Finding the pressure at which the density of BaZrAl2O6 (P4/mmm) is 6.5 g/cm³, within 0.1 g/cm³, took several r2SCAN calculations in VASP, which I describe below. Bear in mind that the calculations can be set up at 0, 5, 10 and 20 GPa and at no other settings.

The first setting was 0 GPa, with a result of 6.0 g/cm³.

The value so far was too low, and since pressure raises the density, the next setting had to lie on the side that corrects this. I chose 10 GPa, which gave 6.3 g/cm³.

A linear estimate from the last two runs gives roughly 16.7 GPa, and since 20 GPa is the nearest available setting, I ran that and obtained 6.5 g/cm³.

Since this lies within the tolerance, the search was complete after three runs.